The question addressed was which of 13 films with (100) faces would have a minimum direct gap of 2.4 eV with a tolerance of 0.2 eV. Calculations with PBEsol in GPAW were performed on one candidate at a time.

The following table records the mean nearest-neighbour distance of the candidates, taken from calculations made earlier.

| candidate | crystal structure | film | mean nearest-neighbour distance (Å) |
|---|---|---|---|
| TiO2(100) | rutile | 9.2 Å | 1.8499 |
| Ta2ZnO6(100) | P4_2/mnm | 4.7 Å | 1.8697 |
| SnPb2Se3(100) | I4/mmm | 4.3 Å | 2.8101 |
| ZnCd4Se3S2(100) | Imm2 | 4.2 Å | 2.4109 |
| Bi2SeO2(100) | I4/mmm | 3.9 Å | 2.2648 |
| AlIn2As3(100) | Imm2 | 6.3 Å | 2.5181 |
| HfSiO4(100) | P-42_1m | 4.5 Å | 1.7007 |
| NbVBi2O8(100) | I-4m2 | 7.4 Å | 1.8487 |
| AlNO4(100) | P2_1 | 3.9 Å | 1.4375 |
| Ga4InAs5(100) | I-4 | 13.7 Å | 2.5039 |
| GeSnO4(100) | – | 10 Å, O at the surface | 1.9135 |
| LiAgSe(100) | P2_1 | 4.1 Å | 2.5072 |
| YAgTe2(100) | P-42_1m | 10.4 Å | 2.7924 |

Earlier results for films with (100) faces showed that those with a larger mean nearest-neighbour distance mostly had a smaller minimum direct gap, and this guided the choice of candidates.

The first candidate was NbVBi2O8(100), whose minimum direct gap came out as 3.0 eV. Being too high, the result led to the choice of GeSnO4(100), a crystal with a larger mean nearest-neighbour distance of 1.9135 Å, which yielded 0.6 eV. The value lay below the target, so the search moved to a smaller mean nearest-neighbour distance. For TiO2(100), with 1.8499 Å, the calculation gave 2.4 eV. This crystal matched the target of 2.4 eV, and the search ended after three runs.